Searching crystals that contain silicon for a wanted basal-plane phonon-limited resistivity at 300 K

We looked for a crystal with a basal-plane phonon-limited resistivity at 300 K of 47.22 μΩ cm, give or take 1.00 μΩ cm, among 10 crystals that contain silicon. Candidates were calculated one by one with PBEsol in the unnamed plane-wave code. The Fermi velocity of every candidate is already known from earlier calculations:

\begin{tabular}{lrr}
\hline
candidate & structure & mean Fermi velocity (×10⁵ m/s) \\
\hline
WSi & WC type & 4.91 \\
HfNbSi2 & R-3m & 4.03 \\
Mo2SiP & P-6m2 & 4.44 \\
Pt2SiGe & P4mm & 8.01 \\
Nb2Si & CdI2 type & 5.72 \\
W2SiB & P-6m2 & 3.85 \\
YSi2 & R-3m & 5.57 \\
TaSi2 & I4/mmm & 7.64 \\
BaSi2 & CdI2 type & 5.90 \\
WMoSiC & P3m1 & 4.47 \\
\hline
\end{tabular}

In earlier results for crystals that contain silicon, the ones with a higher Fermi velocity have mostly had a lower basal-plane phonon-limited resistivity at 300 K. We use this to pick the next candidate. Starting with Nb2Si, we get 15.34 μΩ cm. The result is below the target, so the next candidate should have a lower Fermi velocity. W2SiB, with 3.85 ×10⁵ m/s, comes out at 47.62 μΩ cm. That fits, so the search stops with this crystal.